ZnO (wurtzite): the biaxial strain in the (0001) plane that gives a lattice thermal conductivity at 300 K of 43.8 W/(m K) within 0.4 W/(m K) is sought. Each run uses PBEsol in VASP. Runs are possible only at 0, +1.2, +2.4 and +3.6 %.

Starting at 0 %: 48.0 W/(m K).

Too high on the first run, which already used an extreme setting. The search can only continue on the opposite side. +1.2 % gives 46.9 W/(m K).

The last two runs put the target at about +4.6 % on a straight line. The closest setting, +3.6 %, gives 40.2 W/(m K).

Drawing a line through the last two results gives about +2.3 %. At +2.4 % the result is 43.9 W/(m K).

That meets the target of 43.8 W/(m K) within tolerance. Search closed after four runs.

For reference, the full sequence of runs is collected in the following table.

| strain (%) | lattice thermal conductivity at 300 K (W/(m K)) |
|---|---|
| 0 | 48.0 |
| 1.2 | 46.9 |
| 3.6 | 40.2 |
| 2.4 | 43.9 |